We want the density of ScHf2Nb (Pmm2) to come to 9.933 g/cm³, give or take 0.020 g/cm³, by changing the biaxial strain in the (001) plane. Each run is a calculation with MS2 in VASP. Only the following settings are available for runs: -3, -2, -1 and 0 %.

Starting at 0 %, we find 9.741 g/cm³. Our current result is too low. We know that stretching a crystal usually lowers its density, and this tells us to move to −1 %. There the value is 9.843 g/cm³. From a straight line through the last two points we estimate −1.9 %. The closest setting available is −2 %, giving 9.937 g/cm³. That is within the tolerance, and the search is complete.